Our aim is a crystal with a density of 6.39 g/cm³, within 0.20 g/cm³, among 12 crystals of three elements. We calculate candidates one after the other with PET-OMat-S in UPET. For every candidate, the mean atomic mass is known in advance. The table lists it.

```
candidate         structure  mean atomic mass (u)
LiPdPt3                 R3m                   140
Li2HCl                 R-3m                    13
GePb3C2               I-4m2                   120
Ti2CrSi6               C222                    35
TiCo2Mo             Heusler                    65
Sc5In2N7             I4/mmm                    39
SiGe8Sn                  Cm                    73
NiRuSi3                I4mm                    49
Fe4Te7S                  R3                    96
Mn3Ni8Pt             P4/mmm                    69
SrFeO3     cubic perovskite                    38
AlCoNi6              P4/mmm                    55
```

The search relies on earlier results for crystals of three elements, in which a higher mean atomic mass mostly comes with a higher density. The first candidate is Sc5In2N7, and its density comes out at 5.47 g/cm³. We are below the target and move to a higher mean atomic mass: NiRuSi3, at 49 u, yields 6.37 g/cm³. With this result the crystal matches 6.39 g/cm³, and the search stops after two runs.